Candidates among crystals that contain sodium with a prescribed linear thermal expansion coefficient at 300 K

Among 15 crystals that contain sodium, one with a linear thermal expansion coefficient at 300 K of 10 ×10⁻⁶/K, within 1 ×10⁻⁶/K, was searched for by calculating candidates one by one with PBEsol in Quantum ESPRESSO 7.5. As a starting point, the following table gives the shear modulus of each candidate from earlier calculations.

\begin{tabular}{lrr}
\hline
candidate & structure & shear modulus (GPa) \\
\hline
Na2Se & antifluorite & 15.2 \\
Na4Br3Cl & Pm-3m & 12.7 \\
Na2S & antifluorite & 18.4 \\
NaLiSe & P4/nmm & 20.5 \\
KNa3F4 & Pm-3m & 25.3 \\
KNa3Br4 & Pm-3m & 10.6 \\
Na4SeS & P4/mmm & 16.6 \\
NaScO2 & R-3m & 75.8 \\
NaPt2 & cubic Laves & 77.9 \\
NaMgSb & P4/nmm & 16.6 \\
BaNa2 & P6\_3/mmc & 6.0 \\
NaNbO2 & P6\_3/mmc & 93.2 \\
NaReO4 & I4\_1/a & 13.5 \\
NaLi3 & Fm-3m & 3.8 \\
Cs2NaInF6 & Fm-3m & 20.4 \\
\hline
\end{tabular}

Earlier results for crystals that contain sodium show that those with a higher shear modulus mostly have a smaller linear thermal expansion coefficient at 300 K, and this trend guided the choice of candidates.

The first candidate, NaReO4, gives a linear thermal expansion coefficient at 300 K of 42 ×10⁻⁶/K.

Next, NaPt2 was chosen for its higher shear modulus of 77.9 GPa, since the previous value was too high. It yields 10 ×10⁻⁶/K.

With this result within the tolerance, the crystal meets the target of 10 ×10⁻⁶/K, and no further candidates were examined.